We search 10 crystals of space group R3 that contain oxygen for a minimum direct gap of 3.6 eV. The tolerance is 0.2 eV. Candidates are calculated one at a time with mBJ in VASP 6.6.1. The crystal structures were relaxed beforehand with PBE. The candidates and their known mean atomic mass:

| candidate | mean atomic mass (u) |
|---|---|
| LiNbWO6 | 42.2 |
| Li2NbSbO6 | 32.5 |
| MgTi2GeO6 | 28.9 |
| Mg2ZrGeO6 | 30.8 |
| Sc3AlO6 | 25.8 |
| NaLiTa2O6 | 48.8 |
| NbCuWO6 | 48.5 |
| TiMn2SnO6 | 37.2 |
| Fe2SnPbO6 | 53.4 |
| NaLiNb2O6 | 31.2 |

The trend holds within crystals of space group R3 that contain oxygen. Earlier results link a higher mean atomic mass to a smaller minimum direct gap in most cases. So the mean atomic mass guides the choice.

First candidate: Mg2ZrGeO6, with a minimum direct gap of 5.5 eV. Too high. The next choice is LiNbWO6, whose mean atomic mass is higher, at 42.2 u. Its result is 3.6 eV. This crystal is the one sought. The search took two runs.